We look for the pressure that brings the Debye temperature of BP (wurtzite) to 1080.57 K, allowing a deviation of 2.00 K. The runs are PBEsol calculations carried out in VASP. Calculations are available only at 0, 4, 8 and 16 GPa, so the answer has to be chosen from among these settings.

The search opens with a run at 0 GPa, which gives 1067.48 K.

We started at one end of the available settings, and the value there is too low. Only the settings on the opposite side can help, so the next run uses 8 GPa and yields 1091.81 K.

Taking the last two runs as points on a straight line puts the target at roughly 4.3 GPa. Running at 4 GPa, as near to that as the settings allow, gives 1080.48 K.

With this result inside the tolerance, the search is finished.